Searching germanium-doped crystals that contain phosphorus for a given change in volume per atom

Which of the 10 germanium-doped crystals that contain phosphorus has a change in volume per atom of 0.634 %, give or take 0.040 %? I checked one candidate at a time with PBEsol calculations in GPAW. From calculations done before, the distance to the site's neighbours of each candidate is as follows:

| candidate | crystal structure | defect | mean distance to neighbours (Å) |
|---|---|---|---|
| AlInAsP | R3m | Ge-doped, cell of 32 atoms | 2.532 |
| K4HgAsP | R3m | Ge-doped, cell of 28 atoms | 2.499 |
| Al5AsP4 | I-4m2 | Ge-doped, cell of 30 atoms | 2.449 |
| Zn2PI | R3m | Ge-doped, cell of 28 atoms | 2.403 |
| In4AsP3 | I-42m | Ge-doped, cell of 32 atoms | 2.598 |
| Al3As2P | Imm2 | Ge-doped, cell of 30 atoms | 2.464 |
| Nb6As5P | C2 | Ge-doped, cell of 36 atoms | 2.625 |
| In3SbP2 | P3m1 | Ge-doped, +2% biaxial strain in the (0001) plane, cell of 24 atoms | 2.621 |
| In2AsP | P3m1 | Ge-doped, cell of 36 atoms | 2.593 |
| BP | zinc blende | Ge-doped, cell of 32 atoms | 2.058 |

Earlier results for germanium-doped crystals that contain phosphorus show that those with a larger distance to the site's neighbours mostly have a smaller change in volume per atom, so I used that to guide the choice.

I started with Ge-doped K4HgAsP, which gave 0.872 %.

That is too high, so the next candidate needed a larger distance to the site's neighbours: Ge-doped In2AsP, with 2.593 Å. It gave 0.576 %.

Since the result was too low, I moved to a crystal with a smaller distance to the site's neighbours, Ge-doped AlInAsP (2.532 Å), and got 0.714 %.

The search has come to an end without a match. Going by the results so far and the rule that guided the search, the crystal we want should have a distance to the site's neighbours between 2.532 Å and 2.593 Å, but none of the untried candidates falls in that range. The closest I got was Ge-doped In2AsP, at 0.576 %.